Which of 13 crystals that contain silicon has a minimum direct gap of 6.280 eV, within 0.200 eV? We compute the minimum direct gap one candidate at a time with r2SCAN0 in VASP 6.6.1. The geometries come from an earlier PBEsol relaxation.

Listed below is the mean atomic mass of each candidate, already known:

```
candidate  structure  mean atomic mass (u)
TiSi3C4         P3m1                 22.52
HfSiC2           R3m                 57.65
MoSi2         P6_222                 50.71
TiSiO4            P2                 23.32
Si7Ge          P-43m                 33.65
Si9Ge           Imm2                 32.54
Si5GeN8           Pm                 23.22
Mg2SiSnO6         R3                 29.14
SnSiO4            P2                 35.13
ZrSiC2           R3m                 35.83
SiO2        P4_2/mnm                 20.03
Si3N4           P31c                 20.04
Cs2SiSe4        C2/m                 87.11
```

For crystals that contain silicon, earlier results mostly pair a higher mean atomic mass with a smaller minimum direct gap, and this guides the search. The search begins with TiSi3C4, at 3.192 eV. Below the target, hence SiO2 next, whose mean atomic mass of 20.03 u is lower. Result: 8.886 eV. Since the value is too high, we pick Si3N4 with its higher mean atomic mass (20.04 u) and obtain 7.325 eV. After three runs, the search stops without a find. Going by the results and the search rule, the mean atomic mass should be between 20.04 u and 22.52 u, and none of the remaining candidates has a value in that range. The closest was Si3N4, with 7.325 eV.